Our task concerns TaMoSe2S2 (single layer). We look for the biaxial strain in its plane at which its mean nearest-neighbour distance is 2.4583 Å, within 0.0006 Å. The calculations use PBEsol and run in GPAW 26.7.0. Keep in mind that only a few settings are available. They are 0, +0.5, +1 and +2 %.

At 0 %, the first calculation yields 2.4527 Å. The current value is too low. Here the physics helps, since stretching a crystal usually moves its atoms apart. The next setting is therefore +1 %. It gives 2.4583 Å. With 2.4583 Å at +1 %, we are within the tolerance. So +1 % is our result. The search needed two runs.